Which of 12 crystals of space group Pmmn that contain nitrogen has a formation energy of -0.53 eV/atom, within 0.05 eV/atom? Calculations in MACE 0.3.16 with MACE-MPA-0 answer this, one candidate after another. For each candidate, earlier calculations provide the mean nearest-neighbour distance. The table collects these values.

```
candidate	mean nearest-neighbour distance (Å)
YAlN2	2.1310
InAlN2	2.1024
HfNbN2	2.2313
ScAlN2	2.0927
CrAl2N3	2.0180
HfVN2	2.1512
Zr2HfN3	2.2670
HfMoN2	2.1811
ZrHfN2	2.2660
ZrTiN2	2.1667
TiAlN2	2.0413
InBN2	1.6137
```

For crystals of space group Pmmn that contain nitrogen, earlier results link mean nearest-neighbour distance and formation energy. When the mean nearest-neighbour distance is larger, the formation energy is mostly lower. This guides the search.

The first crystal tried is InAlN2. The result is -0.38 eV/atom. Since the result is too high, the next candidate has a larger mean nearest-neighbour distance. It is HfVN2, whose mean nearest-neighbour distance is 2.1512 Å. The calculation gives -1.34 eV/atom. Since the result is too low, the next candidate has a smaller mean nearest-neighbour distance. It is YAlN2, whose mean nearest-neighbour distance is 2.1310 Å. The calculation gives -1.27 eV/atom. This search did not find a suitable crystal. For the target of -0.53 eV/atom, the wanted mean nearest-neighbour distance should lie between 2.1024 Å and 2.1310 Å. This range follows from the results so far and from the rule used in the search. No candidate still to be tried falls in it. The closest result in three runs was -0.38 eV/atom, found for InAlN2.